At which biaxial strain in the (100) plane does BaTiTe2H2 (Pmm2) reach a minimum direct gap of 0.29 eV, to within 0.01 eV? This is settled by SCAN calculations run in VASP 6.6.1. Relaxation of the structures was done separately, with PBE, ahead of these runs. Runs can be done at 0, +0.75, +1.5 and +2.25 % only.

First run at 0 %: 0.37 eV. With the starting run at the edge of the range and its value too high, all remaining candidates lie on one side. Result for +0.75 %: 0.31 eV.

Going further in the same direction, to +1.5 %, gives 0.25 eV, since the last step did not go far enough. Search ends without a match. The target of 0.29 eV lies between the results for +0.75 % and +1.5 %, which are neighbouring settings, but neither is within tolerance. Closest is +0.75 % at 0.31 eV. A straight line between the two results reaches the target at about +1.00 %.